At what pressure does CsPbF3 (cubic perovskite) have a volume per atom of 21.94 Å³, within 0.08 Å³? Calculations with PBEsol in the unnamed plane-wave code answer this. Runs exist for -2, -1, 0, 0.3, 0.7, 1.5, 3, 5, 7.5 and 10 GPa only.

The first run, at 0 GPa, gives 22.32 Å³. The value so far is too high. Since pressure lowers the volume per atom, the next setting is 0.7 GPa, on the side this points to. It gives 21.98 Å³. Here the result is close enough to 21.94 Å³ to fall within the tolerance, which ends the search.